## Selecting crystals that contain chromium by their mean nearest-neighbour distance

We sought the crystal among 11 crystals that contain chromium whose mean nearest-neighbour distance is 1.98 Å, within 0.03 Å. The mean nearest-neighbour distance was calculated for one candidate at a time with PET-OMat-S in UPET 0.3.1. For all candidates, the mean atomic mass is known in advance, as listed below.

```
candidate,mean atomic mass (u)
CrCuSe2 (R-3m),68.37
CrCoGe2 (P2_1),64.05
CrCd2NiPt2 (R3m),120.94
ZrCrO3 (Pnma),38.24
Mg2CrSO8 (Amm2),21.72
CrCo2CuO4 (C2/m),37.18
LaYCr2O6 (R3),42.78
HfTaCrN3 (P3m1),75.58
CrB2 (P6/mmm),24.54
CrSnO4 (Cmmm),39.12
CrMo2Si2N5 (R3m),37.01
```

Earlier results for crystals that contain chromium show that those with a higher mean atomic mass mostly have a larger mean nearest-neighbour distance. This trend guides the choice of candidates.

1. CrCuSe2 was calculated first and gave a mean nearest-neighbour distance of 2.59 Å.
2. Since the value was above the target, we chose a crystal with a lower mean atomic mass. The choice was Mg2CrSO8, at 21.72 u, which gave 1.65 Å.
3. The last two results define a straight line that reaches the target at a mean atomic mass of about 38.10 u. The nearest remaining candidate, ZrCrO3 with 38.24 u, gave 2.04 Å.
4. From the last two results, a linear estimate puts the target at a mean atomic mass of roughly 35.70 u. Among those left, CrMo2Si2N5 is nearest with 37.01 u. It yielded 1.98 Å.

It is therefore the crystal that was looked for. The search required four runs.